I want the share of Si replaced by Ti that brings the lattice parameter c of SiO2 (P3_221) to 6.248 Å, within 0.040 Å, and I find it through PBEsol calculations in VASP. The available settings are 0, 33.3, 66.7 and 100 %. I cannot run the calculation at any other value.

At 66.7 %, the first calculation yields 6.046 Å.

This is too low. To learn which way to move, I run a second point at 33.3 %, which gives 5.687 Å.

A linear estimate from the last two runs puts the target near 85 %, so I run at 100 %, the closest setting available. It gives 6.274 Å.

The search is complete after three runs, as the result falls within the tolerance.